The study searches 12 crystals that contain strontium for one with a formation energy of -2.982 eV/atom, within 0.100 eV/atom. We compute the formation energy for one candidate after another, using PBE in Quantum ESPRESSO 7.5. Each candidate already has a calculated volume per atom, shown in the table.

| candidate | volume per atom (Å³) |
|---|---|
| SrGe2 (CdI2 type) | 25.980 |
| CsSrCl3 (Cmcm) | 35.639 |
| BaSr3Cl4F4 (I4mm) | 21.416 |
| BaSrTiNbO6 (Pmmm) | 13.211 |
| Sr2NbBiO6 (P4/mmm) | 15.573 |
| SrFe2As2 (I4/mmm) | 18.314 |
| Sr2ScTaO6 (C2/m) | 13.334 |
| BaSrPt2Sb6 (Amm2) | 28.166 |
| Sr3PbO (Pm-3m) | 28.188 |
| Sr2InCdBi4 (I-4m2) | 32.108 |
| Sr2HfRuO6 (P4/mmm) | 13.308 |
| Sr2TaAlO6 (Fm-3m) | 12.127 |

The choice follows a trend in earlier results for crystals that contain strontium: a larger volume per atom usually comes with a higher formation energy.

The first candidate is Sr2NbBiO6, and its formation energy comes out as -2.251 eV/atom.

Too high. The next candidate, BaSrTiNbO6, has a smaller volume per atom (13.211 Å³) and yields -2.991 eV/atom.

This crystal meets -2.982 eV/atom, and the search concludes.